The question here is which share of Al replaced by Ga brings the lattice parameter c of Al4SbAs3 (Pmm2) to 5.774 Å within 0.001 Å, and we address it with r2SCAN in VASP 6.6.1. Runs were possible at 0, 25, 50, 75 and 100 % and at no other settings, which limits the question to these points.

The search opens with a run at 50 %, which gives 5.776 Å.

Since the value is too high and one point gives no direction, we try 25 % next, which yields 5.785 Å.

Since the last change took the result further from the target, we try 75 % on the other side and obtain 5.771 Å.

The search ended without a match. The target of 5.774 Å lies between the results for 50 % and 75 %, which are adjacent among the available settings, yet both miss it by more than the tolerance. The nearest result is 5.776 Å, for 50 %, and linear interpolation places the target at about 60 %.